### How the band gap of GeSnO4 (Pmn2_1) depends on biaxial strain in the (001) plane: status of the search

This part concerns GeSnO4 (Pmn2_1). Using PBEsol calculations in GPAW 26.7.0, I search for the biaxial strain in the (001) plane at which its band gap is 0.48 eV, give or take 0.02 eV. The crystal structures used here had already been relaxed with PBE before I ran these calculations. I have set up calculations at -2.4, -1.6, -0.8 and 0 % only. Settings between these values are not possible.

My first calculation was at −1.6 %. The result is 0.62 eV. This is too high. One run does not tell me which direction to go, so I made a second run at 0 %, which gives 0.38 eV. A straight line through the last two runs reaches the target at about −0.67 %. The nearest available setting is −0.8 %, which gives 0.48 eV. This meets the target within the tolerance, so I concluded the search after three runs.